# W2MoS9 (Cmmm): finding the pressure that gives a chosen density

The task is to find the pressure that gives W2MoS9 (Cmmm) a density of 3.76 g/cm³, to within 0.01 g/cm³. The density is calculated with r2SCAN in the unnamed code. Calculations can be run only at the settings 0, 1, 2, 3 and 4 GPa.

The search starts at 2 GPa, where the value is 3.86 g/cm³. The value so far is too high. It is known that pressure raises the density. The next setting is therefore 0 GPa, on the side this points to. It gives 3.76 g/cm³. This meets the target of 3.76 g/cm³ within the tolerance. The search stops after two runs.